Search over strain along [0001] under uniaxial stress for a target minimum optical phonon frequency of GaAlP2 (P3m1)

This search looked for the strain along [0001] under uniaxial stress that brought the minimum optical phonon frequency of GaAlP2 (P3m1) to 83.17 cm⁻¹, within 0.50 cm⁻¹, using LDA calculations in VASP. Runs were possible only at -1.5, 0, +1.5 and +3 %.

The first calculation was done at 0 % and gave 86.62 cm⁻¹.

The value exceeded the target, and one run alone gave no direction. A run at -1.5 % followed and gave 82.94 cm⁻¹.

This met the target within the tolerance. In all, two runs were made.

Interpolated between the runs, the setting for exactly 83.17 cm⁻¹ was about -1.41 %.